To find which of 14 crystals of three elements reaches a minimum direct gap of 3.99 eV to within 0.10 eV, candidates were calculated in turn using r2SCANh as implemented in VASP 6.6.1. The underlying structures are those obtained from an earlier relaxation with r2SCAN.

The candidates are listed below together with their known mean atomic masses.

```
candidate             mean atomic mass (u)
Nb2Pd3Se8 (Pbam)                      87.4
YNiSb (half-Heusler)                  89.8
HfTi3O8 (P2)                          37.5
Pb4Se3S (P-6m2)                      137.2
Ta3VO10 (Pm)                          53.8
Ge6TeSe5 (C2/m)                       79.9
Pb2SeS (R-3m)                        131.4
RbCdP (P4/nmm)                        76.3
In2SeS2 (Imm2)                        74.5
LiCdSb (P6_3mc)                       80.4
K3AsS4 (I-42m)                        40.1
NaSrP (half-Heusler)                  47.2
ZrHfO4 (P2_1)                         55.6
In4SbP3 (P-43m)                       84.2
```

Among crystals of three elements, a higher mean atomic mass has in earlier results mostly gone with a smaller minimum direct gap, which served as a guide in choosing the next candidate. The first candidate is LiCdSb, whose minimum direct gap comes out as 0.93 eV. The result lies below the target, and the search moves to a lower mean atomic mass. For HfTi3O8 (37.5 u) the calculation yields 3.98 eV. Its result meets the target of 3.99 eV within the tolerance, which identifies it as the crystal sought.